To find the pressure that gives MoP2 (Cmc2_1) a volume per atom of 14.31 Å³ within 0.01 Å³, I ran PBEsol calculations in the unnamed plane-wave code. Settings other than 0, 0.3, 0.7 and 1.5 GPa cannot be run.

The first run, at 0.3 GPa, gives 14.34 Å³.

The value so far is too high. Since pressure lowers the volume per atom, the next run was 0.7 GPa, which gave 14.31 Å³. That is close enough to 14.31 Å³, so no further runs are needed.